We searched for the biaxial strain in the (100) plane that brought the volume per atom of GaInSe2 (I4/mcm) to 25.121 Å³, within 0.070 Å³, using r2SCAN calculations in VASP. The available settings were -4.5, -3, -1.5 and 0 %, and no runs were made at other values.

We started at -1.5 %, which gave 25.607 Å³.

So far the value had been too high. It is established that stretching a crystal usually gives it more volume, so -3 % was chosen for the next run, and it gave 25.165 Å³. With this result inside the tolerance, the search was complete after two runs.